### Locating a chosen formation energy among crystals that contain tantalum

Which of 9 crystals that contain tantalum has a formation energy of -0.35 eV/atom, within 0.07 eV/atom? To find out, the formation energy is calculated with PBE in the unnamed code for one candidate at a time.

For every candidate the mean atomic mass is known in advance. The values are given below.

```
candidate          mean atomic mass (u)
TaNb2VO10 (Amm2)                     41
TaAsP4O10 (Pc)                       34
Ta3CN2 (Amm2)                        97
Ta2SiC (Pmmn)                       100
TaCr5N6 (Cm)                         44
TaNb6C7 (R-3m)                       59
Ta2HgMo (Heusler)                   165
Ta6SiC5 (C2/m)                       98
TaInO3 (R32)                         69
```

Previous results for crystals that contain tantalum indicate that a higher mean atomic mass mostly comes with a higher formation energy. Candidates are chosen with this in mind. We begin with TaNb6C7, which gives -0.62 eV/atom. Since the value falls short of the target, the search moves to TaInO3, whose mean atomic mass of 69 u is higher. Its result is -2.05 eV/atom. With TaInO3, the result departs from the target rather than approaching it. This shows that the mean atomic mass is not all that matters, and the search continues. Being too low, the value points to a higher mean atomic mass. Accordingly, Ta2HgMo (165 u) is calculated next, giving 0.33 eV/atom. The result lies above the target. The next candidate therefore has a lower mean atomic mass, namely Ta6SiC5 at 98 u, and gives -0.35 eV/atom. This crystal is the one sought, and the search ends after four runs.